The aim is to find the biaxial strain in the (001) plane for which ZrHfTiN3 (Imm2) has a mean nearest-neighbour distance of 2.217 Å, to within 0.001 Å. Calculations with PBE, carried out in VASP, serve this purpose. The set of permitted settings comprises -1.6, -0.8, 0, +0.8 and +1.6 % and nothing beyond these.

At 0 %, the first run produces a value of 2.211 Å.

It is known that stretching a crystal usually moves its atoms apart. As the value at this stage is too low, the search proceeds to +0.8 %, which gives 2.218 Å.

With this result the target of 2.217 Å is met within the tolerance, and the search is complete.

Interpolation between the runs places the exact value of 2.217 Å at about +0.686 %.